The question here is simple: which strain along [0001] under uniaxial stress gives NbW3S8 (P-6m2) a volume per atom of 17.998 Å³, to within 0.030 Å³? We answer it step by step with PBE+D3(BJ) calculations in GPAW. Only the following settings are available for the runs: -2, -1, 0, +1 and +2 %.

The first run, at -1 %, gives 17.487 Å³. So far the value is too low. Since stretching a crystal usually gives it more volume, the next setting to try is 0 %, which gives 17.650 Å³. If we draw a straight line through the last two results, it meets the target at roughly +2.1 %. We therefore run at +2 %, the closest available setting, and get 17.983 Å³. That falls within the tolerance, and the search is complete.